Candidates are drawn from 10 crystals of space group P-1, and for each in turn the band gap is calculated with SCAN in VASP. The aim is a value of 3.37 eV, within 0.10 eV. The geometries were taken from an earlier relaxation with PBEsol.

The following table gives the known mean atomic mass of every candidate.

\begin{tabular}{lr}
\hline
candidate & mean atomic mass (u) \\
\hline
Li4TeO5 & 23.5 \\
Li2NiW2O8 & 43.7 \\
Si2GeSnO8 & 31.3 \\
Y2TaNbO8 & 48.3 \\
Ag4TeO5 & 63.9 \\
K4TeO5 & 36.4 \\
Fe2SbAsS2 & 62.1 \\
W3Mo & 161.9 \\
Na4TeO5 & 30.0 \\
KMoS2 & 49.8 \\
\hline
\end{tabular}

Within crystals of space group P-1, earlier work shows that a smaller band gap is mostly found together with a higher mean atomic mass, and candidates are chosen accordingly.

For Li2NiW2O8, the first candidate, the band gap comes out at 2.27 eV. The value lies below the target, so Li4TeO5, whose mean atomic mass of 23.5 u is lower, is calculated next, giving 3.40 eV. That result is within the tolerance, and this crystal is therefore the one sought.